This search aimed to find the strain along [001] under uniaxial stress that brings the volume per atom of Cu6SnSb (Pmm2) to 14.78 Å³, within 0.01 Å³. All runs used PBE in GPAW. The possible settings were -1.5, 0, +1.5 and +3 %, and runs were restricted to these.

We started at +1.5 %, which gave 14.94 Å³.
Because stretching a crystal usually gives it more volume and the last result was too high, the next setting followed directly: 0 %. Its run gave 14.86 Å³.
A straight line through the last two runs reached the target at about −1.5 %. The nearest available setting was −1.5 %, which gave 14.78 Å³.
This was within the tolerance, so the search ended after three runs.